Finding the share of Y replaced by Sc that gives YPtSb (half-Heusler) its desired lattice parameter a

Calculations with PBEsol, performed in Quantum ESPRESSO 7.5, are used to locate the share of Y replaced by Sc at which YPtSb (half-Heusler) has a lattice parameter a of 6.358 Å, within 0.010 Å. Calculations are available only at the following settings: 0, 25, 50, 75 and 100 %.

An initial run is made at 25 %, and it gives 6.473 Å. Because the value is above the target and its trend is not yet known, the next run is placed at 75 %. It gives 6.364 Å. With this result inside the tolerance, the search is complete after two runs.